Adjusting the pressure to obtain the required band gap in KNO3 (R3m)

This section determines, by PBEsol calculations in Quantum ESPRESSO, the pressure that brings the band gap of KNO3 (R3m) to 2.935 eV with a tolerance of 0.007 eV. Runs may be carried out at 0, 4, 8 and 16 GPa, and at no other settings.

A first calculation at 0 GPa returns 3.015 eV. Next is 4 GPa, which gives 2.988 eV. It was chosen because the first run, at an extreme of the range, gave a value above the target, so only one side of the range was left to search. On a linear estimate from the two most recent runs, the target lies near 11.9 GPa. A run at 8 GPa, the nearest available setting, gives 2.934 eV. The target is reached to within tolerance, and the search ends.